## Which of the crystals that contain aluminium has the wanted formation energy?

In this exercise, the formation energy of 11 crystals that contain aluminium is calculated one at a time with PBEsol in Quantum ESPRESSO until one comes within 0.0600 eV/atom of −1.0733 eV/atom. From earlier calculations, the volume per atom is already known for each candidate:

| candidate | structure | volume per atom (Å³) |
|---|---|---|
| Al4PN3 | P3m1 | 12.49 |
| Al4Pt | I4/m | 15.12 |
| AlIn3SbAs3 | Pmm2 | 28.32 |
| Zr4Al2CN | P-3m1 | 16.54 |
| Al2Ir | antifluorite | 16.65 |
| Al2InBN4 | P-42m | 10.21 |
| AlIn2Ni3 | P-3m1 | 13.95 |
| TiNb3Al2Ru6 | P-3m1 | 14.48 |
| ScHf2AlO7 | C2 | 12.30 |
| AlGaAg2O4 | P-3m1 | 11.46 |
| AlRe2 | I4/mmm | 14.09 |

In earlier results for crystals that contain aluminium, crystals with a larger volume per atom mostly show a higher formation energy. That is the rule used here to select candidates. First, Al4Pt is calculated, giving −0.3821 eV/atom. That is too high, so the next candidate should have a smaller volume per atom: ScHf2AlO7, with 12.30 Å³. It gives −3.3908 eV/atom. Taking a straight line through the last two points, the target falls at a volume per atom of about 14.47 Å³. Nearest among the rest is TiNb3Al2Ru6 at 14.48 Å³, giving −0.5855 eV/atom. A straight line through the last two results puts the target at a volume per atom of about 14.10 Å³. Among the candidates left, AlRe2 comes nearest (14.09 Å³), and it gives −0.2434 eV/atom. For AlRe2, the value moved the wrong way. The volume per atom alone does not decide the outcome, so we keep going. With the value above the target, Al4PN3 is chosen for its smaller volume per atom of 12.49 Å³. It yields −1.0315 eV/atom. The search among the candidates therefore ends with this crystal, whose result lies within the tolerance.